To establish the pressure that gives H2C9S2I2N2 (P-1) a lattice parameter b of 7.6307 Å, within 0.0500 Å, a series of r2SCAN+rVV10 calculations is run in the unnamed code. Calculations are available only at 0, 2, 4 and 6 GPa.

Initially, a run is made at 0 GPa. It returns 8.1421 Å. Because pressure usually shortens the lattice parameters, a value that is too high points to 4 GPa as the next setting. This run gives 7.3666 Å. A straight line through the last two runs reaches the target at about 2.6 GPa. The nearest available setting lies at 2 GPa, where the result is 7.6348 Å. With this result inside the tolerance, the search is complete after three runs.